For InAgSe2 (I-42d), we look for the thickness of a film with (110) faces that gives a minimum direct gap of 0.93 eV, accepting a deviation of 0.05 eV. The runs are done with GPAW at the PBEsol level. No settings other than 4.3, 6.4, 8.6 and 10.7 Å can be used for a run.

The first run, at 6.4 Å, gives 1.33 eV. The value is above the target. A single run does not show the direction, so we try 8.6 Å next and obtain 1.06 eV. Since the last step moved toward the target but fell short, we continue in the same direction to 10.7 Å, which yields 0.94 eV. The result is within the tolerance, which completes the search. In total we made three runs.